Using GPAW with HSE06@PBE, 12 crystals of space group Pmn2_1 are screened one at a time for a band gap of 3.4 eV, within 0.2 eV. Before these calculations, all structures were relaxed using rev-vdW-DF2.

Listed below is the mean atomic mass of each candidate, known in advance.

| candidate | mean atomic mass (u) |
|---|---|
| SnPbTeS | 121 |
| WMoO6 | 47 |
| SrSiS2F2 | 36 |
| CdPbTe2 | 144 |
| MgSnF4 | 37 |
| ZnPbTe2 | 132 |
| Ge2NCl | 49 |
| Sn2PF | 72 |
| MgGeF4 | 29 |
| Sn2AsBr | 98 |
| Ge2PBr | 64 |
| Al2NCl | 26 |

Earlier results for crystals of space group Pmn2_1 show that those with a higher mean atomic mass mostly have a smaller band gap. This guides the choice of candidates. A first calculation for MgGeF4 returns 5.5 eV. With the result too high, the search moves to Sn2PF, whose mean atomic mass is 72 u, a higher value. It yields 0.8 eV. That is too low, so a crystal with a lower mean atomic mass is next: SrSiS2F2, with a mean atomic mass of 36 u. It gives 3.5 eV. The crystal meets the requirement, so no further candidates are checked. Total: three runs.